Calculations with PBEsol in Quantum ESPRESSO were used to determine the biaxial strain in the (001) plane at which Ta4NbN5 (Amm2) attains a volume per atom of 10.49 Å³, within 0.02 Å³. Only the settings -3, -2, -1 and 0 % are accessible in the present set of runs.

The first run, at 0 %, gives 10.63 Å³.

At this stage the result was too high. It is known that stretching a crystal usually gives it more volume, so -2 % was chosen next, giving 10.33 Å³.

The linear estimate from the last two runs is about -0.9 %. Choosing the nearest setting, -1 %, gives 10.48 Å³.

This lies within the tolerance, and the search for 10.49 Å³ ended after three runs.